We looked for the biaxial strain in the (001) plane at which InBSb2 (P-4m2) has an in-plane stress of 0.884 GPa, to within 0.200 GPa, using PBE in the unnamed code. The possible settings were -2, -1, +1 and +2 %, and runs were restricted to these.

At +2 %, the first calculation gave 1.589 GPa. Because more stretching needs more tensile stress and the last result was too high, the next setting followed directly: −1 %. Its run gave −0.941 GPa. The last two runs, joined by a straight line, pointed to about +1.2 %. The next run was at +1 %, the nearest available setting, and gave 0.812 GPa. The value was within the tolerance, so we stopped after three runs.